This entry searches 16 crystals of two elements for a mean nearest-neighbour distance of 2.44 Å. A deviation of 0.04 Å is accepted. Each candidate is calculated in turn with LDA in GPAW.

For each candidate, the mean atomic mass is known in advance:

<table>
<tr><th>candidate</th><th>structure</th><th>mean atomic mass (u)</th></tr>
<tr><td>BAs</td><td>Fmm2</td><td>42.9</td></tr>
<tr><td>MgAg2</td><td>Immm</td><td>80.0</td></tr>
<tr><td>MgH2</td><td>rutile</td><td>8.8</td></tr>
<tr><td>Te2Se</td><td>C2</td><td>111.4</td></tr>
<tr><td>HfO2</td><td>P4_2/mnm</td><td>70.2</td></tr>
<tr><td>InP</td><td>zinc blende</td><td>72.9</td></tr>
<tr><td>GaN</td><td>wurtzite</td><td>41.9</td></tr>
<tr><td>Ge9Sn</td><td>Cm</td><td>77.2</td></tr>
<tr><td>NbS2</td><td>R3m</td><td>52.3</td></tr>
<tr><td>Fe3Ge</td><td>Cu3Au type</td><td>60.0</td></tr>
<tr><td>La2S3</td><td>Pnma</td><td>74.8</td></tr>
<tr><td>RuW</td><td>P4/mmm</td><td>142.5</td></tr>
<tr><td>RuGe</td><td>CsCl type</td><td>86.8</td></tr>
<tr><td>ScGa3</td><td>Cu3Au type</td><td>63.5</td></tr>
<tr><td>CoAg</td><td>WC type</td><td>83.4</td></tr>
<tr><td>ReW</td><td>CsCl type</td><td>185.0</td></tr>
</table>

Among crystals of two elements, a higher mean atomic mass mostly goes with a larger mean nearest-neighbour distance. This rule comes from earlier results. It is used to pick the next candidate.

The search starts with MgAg2. The result is 2.81 Å. This is above the target. The next candidate should have a lower mean atomic mass. The choice is BAs (42.9 u), which gives 1.93 Å. The linear estimate from the last two results is a mean atomic mass of roughly 64.4 u. ScGa3, with 63.5 u, is the closest of those left, and its result is 2.83 Å. The last two results, joined by a straight line, suggest a mean atomic mass of about 54.6 u. Among those left, NbS2 (52.3 u) is closest, and it gives 2.44 Å. The crystal matches the target within the tolerance. No further candidates are needed.